Our aim was to tune the number of layers until the band gap of WSe2 (P6_3/mmc) came within 0.030 eV of 1.292 eV. All runs were done in the unnamed code with rVV10. Only the settings 1, 2, 3 and 5 layers were possible for the runs.

The run at 3 layers comes out at 1.110 eV. This is lower than we want, and we need a second point to see which way to go. At 5 layers we get 1.014 eV. The direction was wrong. On the other side, at 1 layer, the result is 1.516 eV. Since the results at 1 layer and 3 layers are on either side of the target, the next run is at 2 layers, in between. It gives 1.280 eV. We stopped here, since this result is within the tolerance. In total the search took four runs.